We look among 14 crystals of two elements for one with a mean nearest-neighbour distance of 2.24 Å, within 0.04 Å. The candidates are calculated one after the other with LDA, using VASP. The candidates, with their known mean atomic mass, are listed in the following table.

| candidate | structure | mean atomic mass (u) |
|---|---|---|
| BP | P6_3/mmc | 20.9 |
| MgH2 | rutile | 8.8 |
| CoW | WC type | 121.4 |
| MoP2 | Cmc2_1 | 52.6 |
| ZrO2 | rutile | 41.1 |
| TiGe | rock salt | 60.2 |
| GaP | NiAs type | 50.3 |
| HgBi3 | Cu3Au type | 206.9 |
| TaGa3 | I4/mmm | 97.5 |
| InAs | zinc blende | 94.9 |
| NbMo3 | P2/m | 95.2 |
| MoN2 | P-6m2 | 41.3 |
| CdPd | CsCl type | 109.4 |
| Mo6C5 | C2/m | 57.8 |

For crystals of two elements, previous results indicate that the mean nearest-neighbour distance is mostly larger where the mean atomic mass is higher. The search makes use of this when choosing the next crystal.

Starting with CdPd, we obtain a mean nearest-neighbour distance of 2.76 Å. As the result lies above the target, the next choice is MoP2, with a lower mean atomic mass of 52.6 u. It gives 2.26 Å. This is the crystal that was sought, so the search stops after two runs.